Choosing a crystal with a set effective electron mass from a group of crystals that contain aluminium

I wanted to find out which of 11 crystals that contain aluminium had an effective electron mass of 0.368 mₑ, within 0.020 mₑ. The candidates were calculated one at a time with LDA in FLEUR. For the geometry, structures that had previously been relaxed with PBE were used. Earlier calculations had given the band gap for each candidate, as shown in the following table.

| candidate | structure | band gap (eV) |
|---|---|---|
| LuYAl2O6 | P-3m1 | 3.4 |
| Al3SbAs2 | P3m1 | 0.4 |
| LaScAl2O6 | Imm2 | 3.6 |
| Sc3AlN4 | P-43m | 2.4 |
| Sc2AlN3 | P-3m1 | 0.3 |
| BaHfAl2O6 | P4/mmm | 2.0 |
| AlGaAg2Te4 | I-4 | 0.4 |
| ScAlAg2O4 | P-3m1 | 1.5 |
| AlGaCu2O4 | P-3m1 | 1.2 |
| ZnAl4CdO8 | F-43m | 3.0 |
| LaAl2BiO6 | Imm2 | 2.8 |

Among crystals that contain aluminium, a larger band gap had mostly come with a larger effective electron mass in earlier results, so this trend was followed when picking candidates. The search began with ZnAl4CdO8. Its effective electron mass came out as 0.315 mₑ. Because the result was too low, the search turned to a larger band gap. LuYAl2O6, with a band gap of 3.4 eV, gave 0.380 mₑ. This crystal was therefore the one sought, found after two runs.